A search for a set Young's modulus across crystals that contain aluminium

We calculate the Young's modulus of 11 crystals that contain aluminium one by one with MACE-MPA-0 in MACE until one lands within 6 GPa of 199 GPa. We already know the formation energy of each candidate from earlier calculations, listed here.

```
candidate	formation energy (eV/atom)
AlGa3O6 (R3)	-2.282
NbAl2Ni (I-4m2)	-0.302
YAl4Ga3N8 (Cm)	-1.027
Al2Ga4PN5 (P3m1)	-0.601
Al8Cu3Ir (C2)	-0.314
NbAlMo2 (Heusler)	-0.040
Al2GaInSbAs3 (Cm)	-0.304
TiAlBi2O6 (P4/mmm)	-2.140
Na2AlGaSi4O12 (C2)	-2.754
TiAlAgTe4 (I-4)	-0.393
LiAlAg2 (P4/mmm)	-0.191
```

Among crystals that contain aluminium, those with a higher formation energy mostly have a lower Young's modulus, according to earlier results. We use this to choose the next candidate.

We start with NbAl2Ni, which gives 96 GPa.

The value undershoots, so we select TiAlBi2O6, whose formation energy of −2.140 eV/atom is lower. This gives 201 GPa.

This crystal meets the target of 199 GPa, so the search ends after two runs.